Search over biaxial strain in the (010) plane for a target density of Co2MoB4 (Immm)

The task was to determine at which biaxial strain in the (010) plane Co2MoB4 (Immm) has a density of 7.571 g/cm³ to within 0.030 g/cm³. I answered it with PET-MAD-S 1.6 runs in UPET 0.3.1. I can only run calculations at the following settings: -3, -1.5, 0, +1.5 and +3 %.

I started at -3 % and obtained 7.874 g/cm³.

At this point the result is too high. I know that stretching a crystal usually lowers its density, so the next setting to try is 0 %. It gave 7.580 g/cm³. The result lies within the tolerance of the target, so no further runs are needed.